Search over the biaxial strain in the (100) plane for Si3Ge (P-4m2), target minimum optical phonon frequency 120.5 cm⁻¹, tolerance 0.5 cm⁻¹. Method PBEsol, program VASP. Available settings for the runs: -1, 0, +1 and +2 %. No other values can be run.

First run at +2 %: 121.7 cm⁻¹. The starting setting was the end of the available range, and its value was too high. The search can move in one direction only. Next: +1 %, giving 120.2 cm⁻¹. That meets the target 120.5 cm⁻¹ within tolerance. Search stopped after two runs. Interpolation between runs puts exactly 120.5 cm⁻¹ at about +1.20 %.